Calculations with PET-OMAD-S in UPET 0.3.1 are used to find which of 9 crystals of space group R-3 has a maximum zone-centre phonon frequency without LO shift of 595.3 cm⁻¹ to within 10.0 cm⁻¹, treating one candidate at a time.

The table below lists the volume per atom of each candidate, as obtained in earlier calculations.

```json
[
  {"candidate": "TaNbAl10", "volume per atom (Å³)": 15.901},
  {"candidate": "TiZnO3", "volume per atom (Å³)": 10.233},
  {"candidate": "MgCdC2O6", "volume per atom (Å³)": 10.300},
  {"candidate": "Li2NbVO6", "volume per atom (Å³)": 9.806},
  {"candidate": "LiAsF6", "volume per atom (Å³)": 12.265},
  {"candidate": "Mg6WSeO12", "volume per atom (Å³)": 10.547},
  {"candidate": "CdPtF6", "volume per atom (Å³)": 13.969},
  {"candidate": "MgTiO3", "volume per atom (Å³)": 10.194},
  {"candidate": "Li2NbBiO6", "volume per atom (Å³)": 11.214}
]
```

Earlier results for crystals of space group R-3 show that those with a larger volume per atom mostly have a lower maximum zone-centre phonon frequency without LO shift. This guides the choice of candidates.

The first calculation concerns Mg6WSeO12. Its maximum zone-centre phonon frequency without LO shift comes out at 840.8 cm⁻¹. To bring the result down, a candidate with a larger volume per atom is needed. The next calculation is for LiAsF6, with a volume per atom of 12.265 Å³, and gives 665.4 cm⁻¹. Because the result lies above the target, the choice falls on a crystal with a larger volume per atom, namely CdPtF6 (13.969 Å³). The calculated value is 593.7 cm⁻¹. The crystal thus meets the target of 595.3 cm⁻¹, and the search concludes.